### Searching crystals of two elements for a target Young's modulus

I ask which of 10 crystals of two elements has a Young's modulus of 63 GPa, within 10 GPa, and calculate the Young's modulus one candidate at a time with LDA in VASP 6.6.1. The table gives the volume per atom of every candidate, as obtained in earlier calculations.

\begin{tabular}{lrr}
\hline
candidate & structure & volume per atom (Å³) \\
\hline
Al3Rh & Cu3Au type & 13.9 \\
CaPd & CsCl type & 20.0 \\
Se3S & Im-3m & 20.1 \\
TiRu & CsCl type & 13.8 \\
TlAg & P4/mmm & 20.8 \\
AlP & NiAs type & 15.7 \\
Ge3As4 & P-43m & 22.2 \\
AlAg & WC type & 15.8 \\
CdO & P4\_2/mnm & 16.4 \\
GeC & zinc blende & 11.9 \\
\hline
\end{tabular}

I guide the selection by a trend seen in earlier results for crystals of two elements: a larger volume per atom mostly comes with a lower Young's modulus.

1. The first candidate is TiRu, for which I obtain 306 GPa.
2. Too high. A crystal with a larger volume per atom comes next, namely TlAg at 20.8 Å³, which gives 13 GPa.
3. Following a straight line through the last two results, the target should lie near a volume per atom of 19.6 Å³. The closest remaining candidate, CaPd at 20.0 Å³, gives 57 GPa.

I therefore take this crystal as the one I was looking for, since its result meets the target within the tolerance. In total I made three runs.